**Screening crystals that contain iron by mean nearest-neighbour distance**

Of 8 crystals that contain iron, one is sought whose mean nearest-neighbour distance is 2.5566 Å, within 0.0200 Å. Runs use PET-OMat-S in UPET, one candidate after another.

The candidates, with their known mean atomic mass:

| candidate | structure | mean atomic mass (u) |
|---|---|---|
| Fe2Ni3PdPt2 | Pmm2 | 98.0 |
| FeCoNi2B4 | Pmm2 | 34.4 |
| Fe2Co4AgSi | R-3m | 60.4 |
| FeNiPdPt | P2/m | 104.0 |
| La2ScFeO6 | P4/mmm | 47.5 |
| MnFeNi3Pd3 | Pmm2 | 75.8 |
| MnFeSe2 | P-3m1 | 67.2 |
| Fe3Re | P6_3/mmc | 88.4 |

Among crystals that contain iron, a higher mean atomic mass has mostly gone with a larger mean nearest-neighbour distance in earlier results. The search uses this as a guide, within crystals that contain iron.

1. The first candidate is FeCoNi2B4, with a mean nearest-neighbour distance of 1.9521 Å.
2. Since the value is too low, Fe2Ni3PdPt2 is chosen for its higher mean atomic mass of 98.0 u. Its result is 2.5898 Å.
3. Joining the last two points with a straight line gives a mean atomic mass near 94.7 u. Fe3Re, with 88.4 u, is nearest among the rest and gives 2.5000 Å.

The search has come to an end with no match for 2.5566 Å. Judging by the results and the rule behind the search, the mean atomic mass ought to be between 88.4 u and 98.0 u. None of the untried candidates sits in that band. Of those tried, Fe2Ni3PdPt2 was nearest, with 2.5898 Å.